## Setting the volume per atom of TiVO4 (I-4m2) by means of biaxial strain in the (001) plane

The task is to find the biaxial strain in the (001) plane at which the volume per atom of TiVO4 (I-4m2) reaches 11.018 Å³, within 0.005 Å³. Calculations with PBEsol in VASP answer this. Calculations are available only at -1.5, -0.75, 0, +0.75 and +1.5 %.

The search starts at +0.75 %. The result is 10.980 Å³.

A result that is too low calls for a change of setting. The change is chosen because stretching a crystal usually gives it more volume. +1.5 % is taken next. It yields 11.021 Å³.

The result matches the target of 11.018 Å³ within the tolerance. No further run is needed.

An exact value of 11.018 Å³ corresponds to about +1.445 %, by interpolation between the runs.